Our question is which of 15 crystals of space group Imma has a band gap equal to 2.72 eV, within a tolerance of 0.10 eV. We answer it by calculating one candidate at a time, with r2SCAN in the unnamed plane-wave code.

The following table lists the known mean atomic mass of each crystal.

```
candidate  mean atomic mass (u)
LiTaTeO6                   45.7
ZrPtS4                     69.1
RbNbWO6                    50.9
YAlO3                      32.8
BaHfV2O7                   48.2
ZnAlInO4                   38.7
MgZrO3                     32.7
Ca2SnO4                    37.6
TbAl4                      53.4
PtSnTe4                   137.4
CoIrW                     145.0
WSnS4                      71.8
CaRuO3                     37.8
TaAlCu                     90.5
PtSnSe4                   104.9
```

For crystals of space group Imma, earlier results suggest a simple rule: where the mean atomic mass is higher, the band gap is mostly smaller. We let this rule guide the search. A first calculation is made for BaHfV2O7. The result is 0.00 eV. The result falls short of the target. Following the rule of thumb, we move to a lower mean atomic mass and calculate YAlO3, whose mean atomic mass is 32.8 u. The result is 4.96 eV. A linear estimate from the last two results suggests a mean atomic mass of roughly 39.8 u. Among those left, ZnAlInO4 is the nearest, at 38.7 u. Its result is 2.80 eV. This meets the target: ZnAlInO4 gives 2.80 eV. The search required three runs.